### Screening of crystals that contain beryllium for a target minimum direct gap

From a set of 12 crystals that contain beryllium, a crystal with a minimum direct gap of 4.64 eV, within 0.20 eV, is to be found by successive r2SCAN+rVV10 calculations with VASP. The following table lists the candidates together with their volume per atom, taken from earlier calculations.

```
candidate     structure  volume per atom (Å³)
BeCdSeS            P3m1                20.813
BeSnP2            I-42d                19.759
BeS            wurtzite                14.412
BeSe              P-3m1                18.505
BePbS2             P3m1                22.357
BeSnSb2           I-42d                27.965
BeS               P-3m1                15.809
BeS         zinc blende                14.378
Be2C       antifluorite                 6.745
Be4SeS3           P-43m                15.039
BeTe              P-3m1                23.701
BeHgS2             P3m1                19.404
```

The choice of candidates is guided by earlier results for crystals that contain beryllium, in which those with a larger volume per atom mostly show a smaller minimum direct gap. BeSnSb2 is calculated first and gives 0.46 eV. A smaller volume per atom is sought next because the value is too low, and BeS (P-3m1), with a volume per atom of 15.809 Å³, gives 5.18 eV. A linear estimate from the last two results puts the target near a volume per atom of 17.200 Å³. The nearest remaining candidate, BeSe, with 18.505 Å³, yields 4.72 eV. This result is within the tolerance, so this crystal was identified as the one sought.